Target minimum direct gap of Ca2LiLaTi4O12 (I4/mmm): search over the pressure

The aim is to find the pressure at which the minimum direct gap of Ca2LiLaTi4O12 (I4/mmm) reaches 1.96 eV within 0.01 eV. Each run uses LDA in Quantum ESPRESSO. Only the settings 0, 4, 8 and 16 GPa are available for calculation.

At 0 GPa, the first run yields 1.94 eV. A value that is too low at the end of the range leaves only one direction open. This was the case for the first run. The next run used 8 GPa. The calculation gave 1.99 eV.

A straight line through the last two runs reaches the target at about 3.2 GPa. The nearest available setting is 4 GPa, which gives 1.96 eV. This is within the tolerance. The search is complete.